Our goal is a crystal with a longitudinal speed of sound of 4.0 km/s, within 0.1 km/s, among 13 crystals that contain copper. With PBEsol in Quantum ESPRESSO 7.5, we calculate one candidate at a time until we find one. From earlier calculations we know the volume per atom of each candidate, and these values are collected in the table that follows.

```
candidate      structure  volume per atom (Å³)
Sc2CuRu           P4/mmm                16.077
AlGa2Cu3O6          C2/m                10.569
AlCoCu      half-Heusler                13.632
InCuO2          P6_3/mmc                13.551
RbCu4S3           P4/mmm                17.129
Al3Cu             I4/mmm                14.715
LiCu2Si          Heusler                11.379
CuIr3         Cu3Au type                13.565
AlCuIr      half-Heusler                14.888
Cu3Pt         Cu3Au type                12.270
Al2CuRh           P4/mmm                13.044
Y2InCu3O6           C2/m                14.604
KCu4S3            P4/mmm                16.615
```

The choice of candidates is guided by earlier results for crystals that contain copper, in which a larger volume per atom mostly comes with a lower longitudinal speed of sound.

As a first candidate we take LiCu2Si, which gives 5.9 km/s. The result lies above the target. Following the rule of thumb, we pick a crystal whose volume per atom is larger, namely Sc2CuRu (16.077 Å³), and obtain 5.6 km/s. Since we are above the target, the next candidate should have a larger volume per atom. We choose RbCu4S3, whose volume per atom is 17.129 Å³, and get 4.1 km/s. This matches the target of 4.0 km/s, so the search stops after three runs.